Matching a required minimum direct gap within a set of crystals that contain nitrogen

Using GPAW at the HSE06@PBE level, I search 12 crystals that contain nitrogen for a minimum direct gap of 1.61 eV, with a tolerance of 0.20 eV, calculating one candidate at a time. The geometries come from an earlier relaxation with LDA, not from the method used for the properties.

Each candidate's mean atomic mass is known in advance, as listed in the following table.

```
candidate         mean atomic mass (u)
SiGe5N8 (I-4)                       36
Ga2InN3 (P3m1)                      49
Ga3AlN4 (P-43m)                     37
GaNO4 (P3_121)                      25
In3BN4 (P3m1)                       51
KNO3 (Pnma)                         20
Al3InN4 (Pm-3m)                     31
Al3BN4 (P3m1)                       18
GaB2PN2 (P3m1)                      25
Li2TaNbN4 (C2/m)                    43
YAl4GaN6 (P3m1)                     29
Si2GeN4 (Pm)                        26
```

Among crystals that contain nitrogen, a higher mean atomic mass has mostly gone with a smaller minimum direct gap in earlier results, and I rely on this to choose among the candidates.

For the first candidate, YAl4GaN6, the calculation gives 3.89 eV. Since the value is too high, the next candidate should have a higher mean atomic mass. I take Li2TaNbN4 (43 u), which yields 2.15 eV. The last two results, joined by a straight line, place the target at a mean atomic mass of roughly 47 u. I take Ga2InN3, whose mean atomic mass of 49 u is closest, and obtain 1.69 eV. Ga2InN3 reaches the target with 1.69 eV, after three runs in total.